This experiment searches 15 crystals of space group P-1 that contain phosphorus for a density of 9.16 g/cm³, allowing 0.20 g/cm³ either way. Each candidate is calculated separately with PBE, using VASP. Known values of the mean atomic mass for the candidates are as follows.

| candidate | mean atomic mass (u) |
|---|---|
| CoCuAs2P2 | 55.7 |
| BaFe2P2O8 | 33.8 |
| V2HgP4O14 | 31.0 |
| RbInBP2HO9 | 27.9 |
| ZrHfCoP | 89.9 |
| V2ZnP4O14 | 24.5 |
| Li2BiPF12 | 30.1 |
| Sr5Sb2PO12 | 45.2 |
| Ca8SbAsP2I4 | 67.9 |
| BiSbP2O10 | 39.5 |
| Sr5P3O12 | 36.2 |
| V2PbP4O14 | 31.3 |
| NaZnP2HO7 | 21.9 |
| Bi3PO7 | 70.0 |
| MnP4 | 35.8 |

The choice of candidates is guided by a trend seen in earlier results for crystals of space group P-1 that contain phosphorus: where the mean atomic mass is higher, the density is mostly higher as well.

1. BaFe2P2O8 is calculated first, and its density is 4.40 g/cm³.
2. Because the last result falls short of the target, ZrHfCoP is taken next for its higher mean atomic mass of 89.9 u. Its result is 9.08 g/cm³.

With this the search is complete. This crystal meets the target of 9.16 g/cm³ within the tolerance.